This memo sets out a search among 10 point defects in crystals that contain hafnium for a substitution energy of 3.455 eV within 0.200 eV, calculating one candidate at a time with PBEsol in Quantum ESPRESSO 7.5. The table below lists the change in volume per atom of every candidate, as obtained in earlier calculations.

| candidate | crystal structure | defect | change in volume (%) |
|---|---|---|---|
| HfTiC | Cmmm | Ag-doped, cell of 24 atoms | 0.268 |
| HfTiO4 | P2_12_12 | Nb-doped, cell of 24 atoms | 1.885 |
| Hf4C3N | Cmmm | B-doped, cell of 32 atoms | 1.090 |
| Hf2TiN3 | Immm | O-doped, cell of 30 atoms | 0.013 |
| HfNbC2 | R-3m | Ti-doped, cell of 28 atoms | −0.533 |
| HfIrRu2O8 | Immm | As-doped, cell of 24 atoms | 5.824 |
| Hf2S | P6_3/mmc | I-doped, cell of 24 atoms | 2.458 |
| ZrHf3O8 | Pmm2 | Y-doped, cell of 24 atoms | 2.388 |
| HfNbN2 | P-6m2 | Ti-doped, cell of 36 atoms | −0.955 |
| HfGeO4 | Cmmm | Ga-doped, −0.8% biaxial strain in the (010) plane, cell of 24 atoms | 0.260 |

Earlier results for point defects in crystals that contain hafnium show that those with a larger change in volume per atom mostly have a higher substitution energy. This guides the choice of candidates. The first candidate is As-doped HfIrRu2O8, with a substitution energy of 5.118 eV. The value exceeds the target. We therefore moved to I-doped Hf2S, whose change in volume per atom is smaller at 2.458 %, and obtained 3.575 eV. That matches the target of 3.455 eV, so this is the crystal being looked for.